**Finding the biaxial strain in the (0001) plane that gives TaMoSeS3 (P3m1) a target mean nearest-neighbour distance**

At which biaxial strain in the (0001) plane does the mean nearest-neighbour distance of TaMoSeS3 (P3m1) come to 2.462 Å, within 0.001 Å? To answer this, r2SCAN+D3(BJ) calculations are run in GPAW 26.7.0 at several settings. Calculations are possible at -0.5, 0, +0.5 and +1 %. Settings in between these values are not covered.

At 0 %, the first calculation gives 2.455 Å.

The current result is too low. Since stretching a crystal usually moves its atoms apart, the next setting is chosen on the side that corrects this, which is +0.5 %. It gives 2.458 Å.

From the last two runs, a linear estimate puts the target at about +1.17 %. The run is made at +1 %, the nearest available setting, and gives 2.462 Å.

That is close enough to the target of 2.462 Å, and the search stops after three runs.